# Finding the biaxial strain in the (0001) plane that gives VWS4 (P-6m2) its wanted volume per atom

Calculations with PBE+D3(BJ) in the unnamed code tell us at which biaxial strain in the (0001) plane the volume per atom of VWS4 (P-6m2) equals 17.25 Å³ within 0.03 Å³. Only the settings -1, -0.5, 0, +0.5 and +1 % are available for a run, and the search stays within them.

At 0 %, the first calculation yields 16.95 Å³.

The current result is too low. Since stretching a crystal usually gives it more volume, the next run moves to +1 %, which gives 17.25 Å³.

With this value inside the tolerance, no further run is needed.